Dependence of the in-plane stress of KNbO3 (R3m) on the biaxial strain in the (11-20) plane

The aim is to find the biaxial strain in the (11-20) plane at which the in-plane stress of KNbO3 (R3m) reaches −2.464 GPa, within 0.500 GPa. Calculations with AM05 in SIESTA 5.4.2 are used to answer this. Calculations are available only at the settings -2, -1, +1 and +2 %.

Starting at +1 %, the calculation produces 2.467 GPa. At this stage the value was too high. It is known that more stretching needs more tensile stress. The search therefore turned to −2 %, and the result was −6.040 GPa. A straight line fitted to the previous two runs crosses the target at about −0.7 %. The next calculation uses the closest available setting, −1 %, and yields −2.542 GPa. The result falls within the tolerance, which ends the search after three runs.